The Debye temperature of 11 crystals of four elements is calculated one by one with r2SCAN in the unnamed code until one comes to 575 K within 10 K.

Known volume per atom of the candidates, from earlier calculations:

```
candidate    structure  volume per atom (Å³)
Mg3TeSeS          P3m1                  27.3
V4Fe4Bi3Sb       P-43m                  16.7
Zr2HfTaN4        P-6m2                  11.5
K2InAgCl6        Fm-3m                  27.8
MgCdHgSe3         P3m1                  28.2
AlGa2In3Sb6       C222                  32.0
TiTaAlRu          P4mm                  15.9
La4ZrHf3O14       R-3m                  14.3
Nb3AgPtW3         Pmmm                  16.7
CaMgHf2P4       P4/mmm                  19.3
ZnCd2Se2S        I-4m2                  25.6
```

The candidates are crystals of four elements. Earlier results for crystals of four elements indicate that a larger volume per atom mostly comes with a lower Debye temperature, and this guides which candidate is tried. First candidate: K2InAgCl6, giving 202 K. The result falls short of the target. Next is Zr2HfTaN4, whose volume per atom is smaller at 11.5 Å³, and it gives 579 K. This matches the target of 575 K within the tolerance, so the crystal is the one looked for.